### Searching crystals that contain phosphorus for a wanted minimum direct gap

Among 10 crystals that contain phosphorus, which one reaches a minimum direct gap of 0.42 eV within 0.07 eV? The minimum direct gap is calculated for a single candidate at a time, using PBEsol in SIESTA. We took the crystal structures as relaxed beforehand with r2SCAN. The mean atomic mass needs no new calculation. The values for all candidates are these:

| candidate | structure | mean atomic mass (u) |
|---|---|---|
| B7Sb2As2P3 | R3m | 40.1 |
| Al5GaAs3P3 | P3m1 | 43.5 |
| B2PN | R3m | 16.7 |
| BaMg2AsP | P4mm | 58.4 |
| AlInSbP | R3m | 73.6 |
| Al5GaP6 | P3m1 | 32.5 |
| CaAlPO | P6_3mc | 28.5 |
| Al2Ga4As3P3 | P3m1 | 54.2 |
| AlGa2As2P | Cm | 57.9 |
| B7P2N5 | I-4m2 | 14.8 |

Within crystals that contain phosphorus, earlier results show the mean atomic masses and minimum direct gaps mostly moving in opposite directions, with a higher mean atomic mass usually meaning a smaller minimum direct gap. This is what guides our choice.

Starting with CaAlPO, we get 2.97 eV. The value is too high. AlInSbP has a higher mean atomic mass, namely 73.6 u, so it comes next, giving 0.16 eV. The result is below the target, so we pick a crystal with a lower mean atomic mass. BaMg2AsP, at 58.4 u, gives 1.28 eV. No untried candidate has a mean atomic mass between 58.4 u and 73.6 u, which is where the results so far and the search rule place the wanted crystal. The search therefore closes here, after three runs, with AlInSbP's 0.16 eV as the closest result.